# Biaxial strain in the (0001) plane as a control of the maximum zone-centre phonon frequency without LO shift in GaInTeSe (P-3m1)

At which biaxial strain in the (0001) plane does the maximum zone-centre phonon frequency without LO shift of GaInTeSe (P-3m1) come to 250.5 cm⁻¹, within 0.6 cm⁻¹? We answer this with MACE-MPA-0+D3(BJ) calculations in MACE 0.3.16. Calculations are available only at -1, 0, +1 and +2 %.

At +1 %, the first calculation yields 246.5 cm⁻¹. A single run leaves the direction open, and the value is below the target. We therefore calculate at +2 % as well and obtain 242.1 cm⁻¹. From the last two runs, a linear estimate puts the target at about +0.1 %. The closest available setting is 0 %, which gives 250.7 cm⁻¹. This result lies within the tolerance, which ends the search after three runs.